Search over biaxial strain in the (100) plane for the volume per atom of HfPtS4 (P2/m)

HfPtS4 (P2/m), volume per atom. Want 19.52 Å³, within 0.04 Å³. Will scan biaxial strain in the (100) plane. PBE+D3(BJ) calculations in GPAW. The available settings are -3.6, -2.4, -1.2 and 0 %. Nothing in between can be run.

At -3.6 % the value is 18.96 Å³. -1.2 % is next, because stretching a crystal usually gives it more volume and the value so far is too low. It gives 19.54 Å³. The result is within the tolerance. The search is finished after two runs. Interpolating between runs, exactly 19.52 Å³ would come at about -1.28 %.